### Finding the shear strain between [11-20] and [1-100] that gives K2PtC2 (P-3m1) a chosen mean nearest-neighbour distance

For K2PtC2 (P-3m1), the task is to locate the shear strain between [11-20] and [1-100] that gives a mean nearest-neighbour distance of 2.125 Å, with a tolerance of 0.001 Å. The runs are done with PBE in SIESTA 5.4.2. We cannot choose the setting freely, because runs are possible only at 0, +1.8, +3.6 and +5.4 %.

Our first run is at 0 %. It gives 2.136 Å. Since the first run, made at the end of the range, gave a value that was too high, every setting that could lower it lies on the same side. We take +1.8 % next and find 2.131 Å. Drawing a straight line through the last two results, we expect the target near +4.0 %. We run the closest available setting, +3.6 %, and obtain 2.126 Å. This agrees with the target within the tolerance, which concludes the search.